Which of 9 crystals that contain nitrogen has a minimum direct gap of 2.14 eV, within 0.20 eV? We calculate the minimum direct gap with rSCAN in GPAW 26.7.0, one candidate after another. A relaxation with rev-vdW-DF2 provides the crystal structures used here.

We start from the known mean atomic mass of the candidates, listed below.

```
candidate  structure  mean atomic mass (u)
AlN            P-6m2                    20
InB7N8          Amm2                    19
GaB3As2N2       Pmm2                    35
GaN            P-6m2                    42
BN             P-6m2                    12
GaInBN3         Cmcm                    40
BN          wurtzite                    12
AlB3As2N2       Pmm2                    30
BN         NiAs type                    12
```

The choice follows a trend from earlier results for crystals that contain nitrogen: where the mean atomic mass is higher, the minimum direct gap is mostly smaller.

For the first candidate, BN (NiAs type), the calculation yields 5.59 eV.

The result is too high. A higher mean atomic mass points to AlN, with 20 u, and the calculation gives 2.30 eV.

The value lies within the tolerance, so this is the crystal in question and no further candidates need checking.